This search aimed to find the pressure that brings the Fermi velocity of Ca2N (R-3m) to 4.788 ×10⁵ m/s, within 0.020 ×10⁵ m/s. All runs used PBEsol in SIESTA. The crystal structures had been relaxed with PBE before these calculations. The possible settings were 0, 1.5, 3 and 4.5 GPa, and runs were restricted to these.

At 0 GPa, the first calculation gave 4.978 ×10⁵ m/s. After the first run at the end of the range gave too high a value, the only settings left were on one side of it. We ran 3 GPa next. The result was 4.634 ×10⁵ m/s. Drawing a straight line through the last two results put the target near 1.7 GPa. The closest setting we could use was 1.5 GPa. It gave 4.788 ×10⁵ m/s. This was within the tolerance, so the search ended after three runs.

All runs described above are listed below in the order in which they were made.

| pressure (GPa) | mean Fermi velocity (×10⁵ m/s) |
|---|---|
| 0 | 4.978 |
| 3 | 4.634 |
| 1.5 | 4.788 |